# Share of Ag replaced by Cu as a control on the density of BaAg2O2 (I4_1/amd)

We search for the share of Ag replaced by Cu that brings the density of BaAg2O2 (I4_1/amd) to 6.93 g/cm³, with a tolerance of 0.05 g/cm³. Each run uses r2SCAN in VASP 6.6.1. The choice of settings is limited to 0, 25, 50, 75 and 100 %.

Starting at 100 % gives 5.97 g/cm³.

The first result, taken at an end of the range, was too low. This leaves only one direction open. Running with 75 % gives 6.22 g/cm³.

The last two runs define a line that meets the target near 4 %. Running at 0 %, the nearest setting, gives 6.90 g/cm³.

The value is close enough to the target, so the search ends after three runs.

The table gives each of these runs in the order in which they were carried out.

| share replaced (%) | density (g/cm³) |
|---|---|
| 100 | 5.97 |
| 75 | 6.22 |
| 0 | 6.90 |